## Finding the thickness of a hydrogen-capped film with (111) faces that gives Ge (diamond) a chosen electron affinity

Here we search for the thickness of a hydrogen-capped film with (111) faces that brings the electron affinity of Ge (diamond) to 4.04 eV, to within 0.01 eV. Each trial is a calculation with PBEsol in VASP. Only 6.6, 9.8, 13.1 and 16.4 Å are available as settings for the runs, and any answer must be chosen from among them.

At 9.8 Å, the starting point of the search, the result is 3.98 eV.

The value falls short of the target, but we need a second point to see the trend. At 16.4 Å we obtain 4.04 eV.

That result is close enough to the target, 4.04 eV, and the search ends after two runs.